Target: a density of 5.4 g/cm³, with a tolerance of 0.2 g/cm³, from a pool of 10 crystals of space group P6_3/mmc. We calculate candidates one by one with revPBE in SIESTA 5.4.2. The mean atomic mass of each candidate is already known and listed here.

```
candidate,mean atomic mass (u)
NiPdSi,64
InCu2,81
LiCd3,86
InAu2,170
K3Bi,82
AlBiO3,57
NiAs,67
Ti3AlC2,32
InAg2,110
K3P,37
```

For crystals of space group P6_3/mmc, earlier results point to a pattern: when the mean atomic mass is higher, the density is mostly higher as well. We choose candidates with that in mind.

The first candidate is InCu2, and its density comes out as 8.3 g/cm³. Too high. We move to a lower mean atomic mass and take AlBiO3, with 57 u, which gives 6.9 g/cm³. That is too high, so the next pick has a lower mean atomic mass: K3P, at 37 u. It gives 1.6 g/cm³. Look at the interval first. The rule and the results put the wanted mean atomic mass between 37 u and 57 u. Then look at what is still untried: none of it lands in that interval. That leaves AlBiO3 as the closest result, at 6.9 g/cm³, after three runs.